We search for the biaxial strain in the (001) plane that brings the volume per atom of YSc2N3 (C2/m) to 12.78 Å³, within 0.01 Å³, using PBE calculations in the unnamed code. Runs can be made at 0, +0.5, +1 and +1.5 % and at no other settings.

We start at 0 % and obtain 12.59 Å³. The current value is too low, and stretching a crystal usually gives it more volume. The search therefore moves to +0.5 %, which yields 12.68 Å³.

By linear estimate from the last two runs, the target lies at about +1.06 %. The run at +1 %, the nearest setting available, gives 12.78 Å³. With the target of 12.78 Å³ met within tolerance, no further run is needed. The search took three runs.